**Screening crystals of two elements for a target minimum direct gap**

Target: a minimum direct gap of 1.5 eV, within 0.2 eV, among 14 crystals of two elements. Each candidate is calculated in turn with TPSS in VASP. Relaxation of the crystal structures had been carried out with PBEsol beforehand. For guidance, the table gives the already known mean atomic mass of every candidate.

```
candidate   structure  mean atomic mass (u)
SnO2           P3_221                    50
CaTe         P6_3/mmc                    84
CdTe         wurtzite                   120
ZrSe2          Pca2_1                    83
HfO2           P3_221                    70
SiO2             C2/m                    20
GeF2       P2_12_12_1                    37
BiS2             C2/m                    91
Si3N4            P31c                    20
SiC               R3m                    20
SiO2         P4_12_12                    20
TaN            I4_1md                    97
ZrO2         P4_2/nmc                    41
SiO2           rutile                    20
```

Guided by earlier results for crystals of two elements, where a higher mean atomic mass mostly came with a smaller minimum direct gap, the search picks candidates accordingly. Starting with ZrO2 gives a minimum direct gap of 4.3 eV. Next, BiS2, picked for its higher mean atomic mass of 91 u because the last value was too high. It returns 1.4 eV. Since this crystal fits, the search stops after two runs.